# GeSn2Pb5 (P3m1): setting the uniaxial stress by strain along [0001] under uniaxial stress

The question is which strain along [0001] under uniaxial stress brings the uniaxial stress of GeSn2Pb5 (P3m1) to -0.35 GPa, within 0.06 GPa. Calculations with PBEsol in the unnamed code answer it. The set of possible settings is limited to -1.5, -0.75, +0.75 and +1.5 %.

The first run, at +0.75 %, gives 0.22 GPa. The value so far is too high. It is known that more stretching needs more tensile stress. This points to -0.75 %. The run there gave -0.34 GPa. The value falls inside the tolerance. The search took two runs in all.